For V (bcc), we searched for the share of V replaced by Nb at which the volume per atom equals 16.478 Å³ to within 0.200 Å³, using PBEsol as implemented in VASP. The setting can take only the values 0, 25, 50, 75 and 100 %, and no other values were available for the calculations.

The first run, at 50 %, gives 15.270 Å³. The value is below the target. Since one run alone cannot tell us which way to go, we tried 0 % next and obtained 12.964 Å³. Fitting a straight line to the last two points gives an estimate of about 76 %. The next run is at the nearest available setting, 75 %, and gives 16.403 Å³. This is within the tolerance of the target, and the search ends here.